Out of 15 crystals of space group I4_1/amd, we want the one with a formation energy of −1.25 eV/atom, give or take 0.10 eV/atom. Each candidate gets its own PBEsol run in GPAW. Each candidate has a known mean nearest-neighbour distance from earlier calculations. They are listed below.

```json
[
  {"candidate": "BSbO4", "mean nearest-neighbour distance (Å)": 1.577},
  {"candidate": "ScAsO4", "mean nearest-neighbour distance (Å)": 1.781},
  {"candidate": "VW", "mean nearest-neighbour distance (Å)": 2.656},
  {"candidate": "SnO2", "mean nearest-neighbour distance (Å)": 2.059},
  {"candidate": "ScInN2", "mean nearest-neighbour distance (Å)": 2.227},
  {"candidate": "SbO2", "mean nearest-neighbour distance (Å)": 2.131},
  {"candidate": "InCuSe2", "mean nearest-neighbour distance (Å)": 2.600},
  {"candidate": "CaTi2S4", "mean nearest-neighbour distance (Å)": 2.449},
  {"candidate": "ZrTaC2", "mean nearest-neighbour distance (Å)": 2.250},
  {"candidate": "LuPO4", "mean nearest-neighbour distance (Å)": 1.672},
  {"candidate": "WMo", "mean nearest-neighbour distance (Å)": 2.721},
  {"candidate": "Si2Ge", "mean nearest-neighbour distance (Å)": 2.375},
  {"candidate": "SiO2", "mean nearest-neighbour distance (Å)": 1.771},
  {"candidate": "Bi2Se", "mean nearest-neighbour distance (Å)": 2.934},
  {"candidate": "HfTiSe4", "mean nearest-neighbour distance (Å)": 2.388}
]
```

We look at earlier results for crystals of space group I4_1/amd. Those with a larger mean nearest-neighbour distance mostly show a higher formation energy. So we choose with that in mind.

Start with WMo. It comes out at 0.00 eV/atom. Too high. So next we want a smaller mean nearest-neighbour distance. That's ZrTaC2, at 2.250 Å. It gives −0.84 eV/atom. The straight line through the last two results hits the target near 2.020 Å in mean nearest-neighbour distance. Of the crystals left, SnO2 is nearest, with 2.059 Å. It comes out at −1.69 eV/atom. From the last two points, a straight line gives a mean nearest-neighbour distance of roughly 2.158 Å. SbO2 is closest among the rest, at 2.131 Å. We get −1.21 eV/atom. That is within the tolerance of the target. So we have found it, after four runs.